The aim was to find the biaxial strain in the (10-10) plane at which the strain normal to the plane of ScInN2 (R-3m) reached 1.2 %, within 0.1 %. Each run was a PBE calculation in VASP. The calculations could be set up only at the following settings: -2, -1, +1 and +2 %.

At +1 %, the first result was −0.6 %.

At this point the result was too low. It is known that a crystal that is stretched in a plane usually gets thinner across it, so the search moved to −2 %. This gave 1.2 %. Since this lay within the tolerance, the search was complete.